# Choosing the share of Nb replaced by Ta for a desired density of states near the Fermi level in ScNb3Re2 (Imm2)

Using PBE as run in VASP 6.6.1, calculations are performed for ScNb3Re2 (Imm2) at several values of the share of Nb replaced by Ta until its density of states near the Fermi level lies within 0.007 states/eV per atom of 0.524 states/eV per atom. Runs can be carried out only at 0, 33.3, 66.7 and 100 %, so the answer has to be found among these settings.

The search begins at 33.3 %, where the result is 0.545 states/eV per atom. This is too high, and a single run does not show which way the setting should move, so a second run is made at 100 %. It gives 0.472 states/eV per atom. A straight line through the last two results reaches the target at about 52 %. The nearest available setting is 66.7 %, which gives 0.508 states/eV per atom. Since the target of 0.524 states/eV per atom falls between the results for 33.3 % and 66.7 %, and these are neighbouring settings, no setting in between is available to try. Neither result is within the tolerance, so the search stops here. The better of the two is 66.7 %, with 0.508 states/eV per atom, and interpolating linearly gives about 52 % as the point where the target would be met.